## Setting the density of MnCdTe2 (Cm) by varying the biaxial strain in the (001) plane

We search for the biaxial strain in the (001) plane at which the density of MnCdTe2 (Cm) equals 5.42 g/cm³ within 0.01 g/cm³, using PBEsol in VASP 6.6.1. Runs can only be done at -2, -1, 0, +1 and +2 %. Nothing in between is available.

Starting at 0 %, the calculation returns 5.53 g/cm³.

So far the result is too high. It is known that stretching a crystal usually lowers its density. This points to +1 % as the next setting, and it gives 5.47 g/cm³.

A straight line through the two latest runs crosses the target at about +1.8 %. The run at +2 %, nearest to this, gives 5.42 g/cm³.

That is close enough to the target of 5.42 g/cm³, so the search stops here after three runs.